Identification of a crystal with a specified density among crystals of two elements

Among 13 crystals of two elements, a crystal with a density of 1.84 g/cm³ ± 0.40 g/cm³ is sought. Candidates are calculated one after another using the unnamed plane-wave code at the BLYP level. For guidance, the mean atomic mass of every candidate, known in advance, is tabulated below.

```
candidate           mean atomic mass (u)
SnAs (rock salt)                   96.82
HfPd (CsCl type)                  142.46
MgSi (P4/mmm)                      26.20
AlAs (zinc blende)                 50.95
BeSe (zinc blende)                 43.99
Ag2O (Pn-3m)                       77.25
OsSi (CsCl type)                  109.16
MgC2 (P4_2/mnm)                    16.11
SnS (zinc blende)                  75.38
FeO (rock salt)                    35.92
MoP (WC type)                      63.46
GaN (zinc blende)                  41.87
SiC (wurtzite)                     20.05
```

The choice of candidates is guided by earlier results for crystals of two elements, in which a higher mean atomic mass mostly goes with a higher density. SnAs was calculated first and yielded 6.06 g/cm³. To bring the value down, the search moved to a lower mean atomic mass: BeSe, with 43.99 u, gave 4.06 g/cm³. As the last result is too high, SiC, with a lower mean atomic mass (20.05 u), was calculated next and gave 3.10 g/cm³. Since the value was above the target, MgC2 was tried next, with a lower mean atomic mass of 16.11 u. The result was 2.00 g/cm³. The result lies within the tolerance, and the crystal is taken as the one that was looked for.